### Finding the pressure that gives GaAl3N4 (P-4m2) a target volume per atom

Calculations with PBEsol in SIESTA 5.4.2 are used to find out at which pressure the volume per atom of GaAl3N4 (P-4m2) equals 10.07 Å³, to within 0.04 Å³. The set of settings for which runs can be carried out is fixed to 0, 5, 10, 15 and 20 GPa.

The first run, at 0 GPa, gives 10.78 Å³. The current result is too high. Since pressure lowers the volume per atom, the next setting is chosen on the side that corrects this, which is 5 GPa. It gives 10.52 Å³.

From the last two runs, a linear estimate puts the target at about 13.7 GPa. The run is made at 15 GPa, the nearest available setting, and gives 10.08 Å³. The search is complete after three runs, because this value is within the tolerance.

Here is the complete set of runs from this workflow, arranged by the order of execution.

```
pressure (GPa)  volume per atom (Å³)
0                              10.78
5                              10.52
15                             10.08
```